# Locating a target bulk modulus among crystals of three elements

One candidate at a time, the bulk modulus of 14 crystals of three elements is calculated with PBE in VASP until one lies within 8.0 GPa of 111.1 GPa.

From earlier calculations, the volumes per atom of the candidates are as follows.

\begin{tabular}{lrr}
\hline
candidate & structure & volume per atom (Å³) \\
\hline
YScN2 & I4\_1/amd & 13.2 \\
Sc3InN & Pm-3m & 17.9 \\
TiNbC2 & P4/mmm & 10.8 \\
ZnHgS2 & P3m1 & 23.4 \\
HfGeO4 & I4\_1/a & 10.5 \\
MgSnS2 & P4/mmm & 21.8 \\
BaLi2Se2 & I4/mmm & 23.3 \\
CsLiS & P6\_3/mmc & 28.3 \\
TaNbC & P3m1 & 14.1 \\
La4Bi3Sb & Pm-3m & 36.4 \\
TiWC & P3m1 & 12.6 \\
NaNbO3 & R-3 & 13.3 \\
AlGa3Sb4 & P-4m2 & 30.0 \\
GaAlN2 & R3m & 11.2 \\
\hline
\end{tabular}

Among crystals of three elements, a larger volume per atom has mostly gone with a lower bulk modulus in earlier results. The choice of candidates follows this trend. The search opens with La4Bi3Sb, which gives 45.6 GPa. Too low. Next comes AlGa3Sb4, whose volume per atom is smaller, at 30.0 Å³, and its result is 45.2 GPa. Moving away from the target, the result for AlGa3Sb4 goes against the rule of thumb, and the volume per atom is evidently not all that counts. The search goes on. With the result too low, BaLi2Se2 is chosen for its smaller volume per atom of 23.3 Å³. It yields 37.5 GPa. With BaLi2Se2, the result moves away from the target, so the volume per atom cannot be all that matters. The search proceeds. Since the result is below the target, the next candidate has a smaller volume per atom. The choice is Sc3InN (17.9 Å³), which gives 106.1 GPa. That value lies close enough to 111.1 GPa, and this crystal ends the search after four runs.